The aim here is to find the biaxial strain in the (0001) plane for which CaZn2Sb2 (P-3m1) has a mean nearest-neighbour distance of 2.7642 Å, to within 0.0030 Å. Calculations were carried out with VASP 6.6.1 at the LDA level. Runs are available at -1.5, 0, +1.5 and +3 % and at no other settings.

A calculation at -1.5 % gives a value of 2.7234 Å.

Given that stretching a crystal usually moves its atoms apart, and that the value found so far is too low, the search continues at +1.5 %. The result there is 2.7662 Å. This lies within the tolerance, and the search ends here.